This search finds the pressure that brings the volume per atom of LiInCl4 (R-3m) to 20.2 Å³, with a tolerance of 0.1 Å³. All runs were done with PBEsol in GPAW. For this question, the choice is limited to 0, 2, 4 and 6 GPa, since those are the only settings at which runs are possible.

A first calculation at 0 GPa returns 22.1 Å³. The current value is too high, and pressure lowers the volume per atom. This points to 4 GPa as the next setting. The run gives 20.2 Å³. That meets the target within the tolerance, which ends the search after two runs.